Matching a wanted maximum zone-centre phonon frequency without LO shift within crystals that contain zirconium

The aim here is to find, among 15 crystals that contain zirconium, one with a maximum zone-centre phonon frequency without LO shift of 883.15 cm⁻¹ to within 20.00 cm⁻¹. Each candidate gets its own PET-OMAD-S calculation in UPET 0.3.1, one after the other. We already have the mean nearest-neighbour distance for all candidates from earlier work, as follows.

\begin{tabular}{lr}
\hline
candidate & mean nearest-neighbour distance (Å) \\
\hline
ZrNbSiGe (Pmm2) & 2.6404 \\
Zr3WN4 (P-6m2) & 2.2011 \\
Zr2TiTaSi4 (Pmmm) & 2.6193 \\
Zr3CN (R3m) & 2.2594 \\
K2Zr2Au2PN3 (Fmm2) & 2.1964 \\
Zr8Mo4CN3 (P-3m1) & 2.4207 \\
ZrSi5N8 (I-4) & 1.7590 \\
ZrSi7C8 (Pm) & 1.8987 \\
Zr4SiC (Imma) & 2.3490 \\
Zr3Hf2N5 (R-3m) & 2.2464 \\
Zr3MoN4 (P-6m2) & 2.2071 \\
Zr2GaSb (Amm2) & 2.7348 \\
ZrBeSi (P6\_3/mmc) & 2.3607 \\
ZrSi5Ge5C (Cm) & 2.2439 \\
Zr2Si4Ge3C3 (P3m1) & 2.1271 \\
\hline
\end{tabular}

Earlier results for crystals that contain zirconium show that those with a larger mean nearest-neighbour distance mostly have a lower maximum zone-centre phonon frequency without LO shift. We use this to guide the choice.

1. Starting with Zr3MoN4, we get a maximum zone-centre phonon frequency without LO shift of 621.40 cm⁻¹.
2. To bring the value up to the target, we chose a crystal with a smaller mean nearest-neighbour distance, namely ZrSi7C8 at 1.8987 Å. The result is 884.42 cm⁻¹.

So this is the crystal we were looking for, and the search ends after two runs.